This section records a search for the thickness of a film with (010) faces at which the mean nearest-neighbour distance of CoNi2Pd (C2/m) equals 2.4350 Å to within 0.0008 Å. All runs used PBE in the unnamed plane-wave code. I can only run the calculation at the following settings: 3.9, 5.2, 6.5 and 7.8 Å.

A first calculation at 6.5 Å gives 2.4333 Å. That is too low, and one run does not show which way to go, so I made a second run at 5.2 Å. It gives 2.4210 Å. The step took the result away from the target, so I tried 7.8 Å instead, which gives 2.4353 Å. I accepted this value, since it lies within the tolerance, and made no further runs.